This search concerns Pb2SeS (R-3m) and its minimum direct gap. The target is 0.65 eV, with a tolerance of 0.01 eV. The setting to vary is the biaxial strain in the (0001) plane, and the runs use HSE06 in VASP 6.6.1. The geometries come from an earlier relaxation with PBEsol, a separate method. The available settings are limited to -1.5, -0.75, 0, +0.75 and +1.5 %.

The first run is at 0 %. It gives 0.72 eV.

The value so far is too high. The direction of change is not yet known. A run at -0.75 % is made to find it. It gives 0.70 eV.

The last step helped but did not go far enough. The next run, at -1.5 %, goes further. It gives 0.65 eV.

With 0.65 eV at -1.5 %, the target is met. The search took three runs.